**A search over thickness of a film with (100) faces for a target density of states near the Fermi level in WMoSi4 (C2/m)**

This protocol describes a search for the thickness of a film with (100) faces at which the density of states near the Fermi level of WMoSi4 (C2/m) equals 0.30 states/eV per atom within 0.04 states/eV per atom. All runs use PBE in FLEUR. We took the crystal structures from an earlier relaxation with PBEsol. For this question, only the settings 3.9, 7.8, 11.7 and 15.7 Å are open to us in the runs.

We begin with 11.7 Å, which yields 0.40 states/eV per atom.

This is too high, and one point alone does not tell us which way to move. The second run, at 3.9 Å, gives 1.11 states/eV per atom.

That moved away from the target, so the next run is at 15.7 Å, on the other side. Result: 0.29 states/eV per atom.

That is close enough to the target, and no further run is needed.